Zr4Pd3PtSi4 (Pm): finding the share of Si replaced by Ge that gives the wanted bulk modulus

We want the bulk modulus of Zr4Pd3PtSi4 (Pm) to be 152.38 GPa, give or take 0.40 GPa. The setting we change is the share of Si replaced by Ge. Each run is a PET-OMat-S calculation in UPET. Only a fixed set of settings can be run: 25, 50, 75 and 100 %.

Our first setting is 50 %. It gives 155.38 GPa.

This is above the target. One point alone shows no direction, so we add a run at 75 %. It gives 152.20 GPa.

Good, that is within the tolerance. No more runs are needed.

An interpolation between the runs puts exactly 152.38 GPa at roughly 73.6 %.